**The mean nearest-neighbour distance of TiWO5 (Amm2) as a function of biaxial strain in the (010) plane, with a search for a target value**

Using PBEsol in VASP, I searched for the biaxial strain in the (010) plane that gives TiWO5 (Amm2) a mean nearest-neighbour distance of 1.8769 Å, within 0.0010 Å. I could only run the calculations at -3, -2, -1 and 0 %.

The first run, at 0 %, gives 1.8835 Å.

Because stretching a crystal usually moves its atoms apart and the current value is too high, the next setting to try is −2 %. It gives 1.8692 Å.

The last two runs, joined by a straight line, point to about −0.9 %. I take −1 % as the nearest setting and obtain 1.8766 Å.

With this, the search is done. The result is within the tolerance, and it took three runs.